# Ga2In2SeS3 (P3m1): reaching a target density by varying the biaxial strain in the (0001) plane

Search for Ga2In2SeS3 (P3m1): at what biaxial strain in the (0001) plane is the density equal to 4.579 g/cm³, within 0.006 g/cm³? Each run is a PBE+D3(BJ) calculation in GPAW 26.7.0. Runs are available only at 0, +0.5, +1 and +1.5 %.

First run: +0.5 %, giving 4.564 g/cm³. The value is too low, and stretching a crystal usually lowers its density. So 0 % comes next. It gives 4.596 g/cm³. Settings 0 % and +0.5 % bracket the target of 4.579 g/cm³. Both miss the tolerance. +0.5 % comes closest, with 4.564 g/cm³. The target would be reached at about +0.27 % on a straight line between them.